Among 13 sheets that contain sulfur, the workflow searches for one with an effective hole mass of 2.45 mₑ within 0.10 mₑ. The effective hole mass is obtained from LDA calculations in CP2K, one candidate at a time. Earlier calculations provide the band gap for every candidate, as shown in the following table.

| candidate | form | band gap (eV) |
|---|---|---|
| TiSn2S6 | 2 layers | 0.38 |
| Mo2Te2SeS | single layer | 1.18 |
| InS | single layer | 1.90 |
| ZrS3 | single layer | 1.00 |
| As2Te2S | single layer | 0.99 |
| SiSn3Se4S4 | single layer | 0.57 |
| Ga4Se3S | 2 layers | 1.59 |
| Zr3Se2S4 | 2 layers | 0.49 |
| Bi2Sb2Te5S | single layer | 0.63 |
| Sn3Se4S2 | single layer | 0.79 |
| In4TeSeS2 | single layer | 1.33 |
| ZrTiS6 | single layer | 0.48 |
| GaS | 3 layers | 1.72 |

Earlier results for sheets that contain sulfur show that those with a larger band gap mostly have a larger effective hole mass. The next candidate is chosen with this in mind.

For the first candidate, GaS, the calculation gives 4.76 mₑ. Because the value is too high, the search turns to ZrS3, which has a smaller band gap (1.00 eV). The calculation gives 0.43 mₑ. The last two results, joined by a straight line, meet the target at a band gap of about 1.34 eV. Of the remaining crystals, In4TeSeS2 (1.33 eV) is closest. It gives 0.25 mₑ. The calculation for In4TeSeS2 did not follow the rule of thumb and moved away from the target. This means the band gap does not account for everything, and further candidates are tried. Since the value is too low, a candidate with a larger band gap is chosen next. This is Ga4Se3S, whose band gap is 1.59 eV, and its result is 2.41 mₑ. This crystal is the one that was looked for, so the search ends here.